### Finding the biaxial strain in the (001) plane that gives LaTiAlPbO6 (P4_2/mmc) a target minimum direct gap

For LaTiAlPbO6 (P4_2/mmc), the biaxial strain in the (001) plane is sought at which the minimum direct gap comes to 3.46 eV (within 0.01 eV). Calculations with HSE06 in VASP were used for this. Prior to these calculations, the geometries were relaxed using another method, r2SCAN. Calculations can be carried out at -3, -2, -1 and 0 % only.

A first calculation was made at 0 %, giving 3.59 eV. −2 % was taken next, giving 3.51 eV. This follows because the first run, made at an extreme setting, was too high, so only settings on one side were left. A straight line through the last two runs reaches the target at about −3.2 %. The nearest available setting is −3 %, which gives 3.46 eV. This falls within the tolerance, so the search is complete after three runs.